# Crystals of space group P6/mmm: screening by density

The density of 12 crystals of space group P6/mmm is calculated one by one with AM05 in SIESTA until one comes to 1.970 g/cm³ within 0.400 g/cm³.

Each candidate with its known mean atomic mass:

| candidate | mean atomic mass (u) |
|---|---|
| LaAg5 | 113.0 |
| SrAu5 | 178.7 |
| RbLi4La | 42.0 |
| Na3N | 20.7 |
| SrCu5 | 67.6 |
| SrAg5 | 104.5 |
| CaCu5 | 59.6 |
| YAg5 | 104.7 |
| Li3N | 8.7 |
| WO3 | 58.0 |
| NaAu2 | 139.0 |
| CaAg5 | 96.6 |

Within crystals of space group P6/mmm, earlier data link a higher mean atomic mass with a higher density in most cases. This guides the choice, and the rule is not applied beyond crystals of space group P6/mmm. The search begins with CaAg5, whose density comes out at 7.823 g/cm³. This is too high, so a crystal with a lower mean atomic mass is next: Li3N, with 8.7 u. It gives 1.266 g/cm³. Linear estimate: a mean atomic mass of about 18.1 u. The nearest remaining candidate, Na3N (20.7 u), gives 1.676 g/cm³. The value lies within the tolerance, so this crystal is the answer to the search.